**The minimum direct gap of HfSi4GeN8 (Pm) as a function of biaxial strain in the (001) plane**

At which biaxial strain in the (001) plane does the minimum direct gap of HfSi4GeN8 (Pm) come to 3.06 eV, within 0.01 eV? I answered this with PBE calculations in CP2K. I took the crystal structures as relaxed with PBEsol and did not relax them again. Runs can be done at -2.4, -1.2, 0, +1.2 and +2.4 % and at no other setting.

The search began at 0 %, with a result of 2.92 eV. The value is too low, and one run alone does not show the direction. A second run at +1.2 % gave 3.02 eV.

Closer, but not yet there. Going further, to +2.4 %, gave 3.08 eV. This search ended without a match. +1.2 % and +2.4 % are next to each other among the available settings, and their results enclose 3.06 eV, yet both fall outside the tolerance. I record +2.4 % as the closest, with 3.08 eV. Interpolating linearly between them puts the target at about +2.0 %.